### Screening crystals of space group Immm by density

Among 10 crystals of space group Immm, which has a density of 5.848 g/cm³? We accept a deviation of 0.300 g/cm³. The density comes from PBE calculations in VASP, one candidate at a time. As a guide, here is the known mean atomic mass of every candidate.

```
candidate	mean atomic mass (u)
Hf3C2N	96
Li2CuO2	22
Hf2SnO6	64
BiSbTe3	143
Rb4AgCl5	63
ZrTiGe2Se8	76
Sc6GaN7	31
Sc3SN2	32
La3SeS2	93
K3BrCl2	45
```

Earlier results for crystals of space group Immm link the two properties: a higher mean atomic mass usually means a higher density. We use this to choose.

1. Li2CuO2 is tried first. Its density is 3.606 g/cm³.
2. Since the value is too low, the next candidate has a higher mean atomic mass. That is K3BrCl2, with 45 u. Its result is 2.167 g/cm³.
3. The result for K3BrCl2 moved away from the target, against the rule of thumb. So mean atomic mass is not all that counts. The search goes on. Since the value is too low, the next candidate has a higher mean atomic mass. That is La3SeS2, with 93 u. Its result is 5.871 g/cm³.

This crystal fits. No further candidate is needed.